We searched 14 crystals of four elements for an effective electron mass of 0.30 mₑ (tolerance 0.01 mₑ), calculating one candidate after another with PBE+D3(BJ) in SIESTA. Relaxation of the structures had been done with PBE ahead of these runs.

From earlier calculations, the candidates have the following minimum direct gaps:

| candidate | minimum direct gap (eV) |
|---|---|
| Mg2ZnCdO4 (R3m) | 1.4 |
| Zn2GeSnN4 (Pc) | 1.0 |
| Mg2Zn2TeSe3 (Fmm2) | 1.7 |
| Cd7Te2Se2S3 (Imm2) | 0.4 |
| Mg3Zn2CdO6 (P3m1) | 0.6 |
| AlGa2As2P (P3m1) | 0.9 |
| La3AgSiS7 (P6_3) | 2.1 |
| Na2BiSbO6 (R3) | 1.5 |
| Mg3Cd3SeS5 (P3m1) | 1.8 |
| Al2Ga3As4P (R3m) | 0.8 |
| Cs2Au2Br5Cl (Fmm2) | 0.8 |
| MgAlInO4 (R3m) | 2.6 |
| MgZn2Cd3S6 (P3m1) | 1.5 |
| Al4InAs2P3 (R3m) | 1.8 |

For crystals of four elements, earlier results show that a larger minimum direct gap mostly goes with a larger effective electron mass. The choice of candidate follows this. We began with Mg2ZnCdO4, which gives 0.23 mₑ. That is too low, so next is a crystal with a larger minimum direct gap: MgZn2Cd3S6, at 1.5 eV. It gives 0.17 mₑ. For MgZn2Cd3S6 the value went the wrong way despite the rule of thumb, which shows that the minimum direct gap does not decide everything. We carried on. Since the value falls short, we chose Mg3Cd3SeS5, with a larger minimum direct gap of 1.8 eV, and obtained 0.21 mₑ. A straight line through the last two results puts the target at a minimum direct gap of about 2.5 eV. Of those left, MgAlInO4 comes nearest (2.6 eV), and it gives 0.30 mₑ. This is the crystal sought, so the search ends here.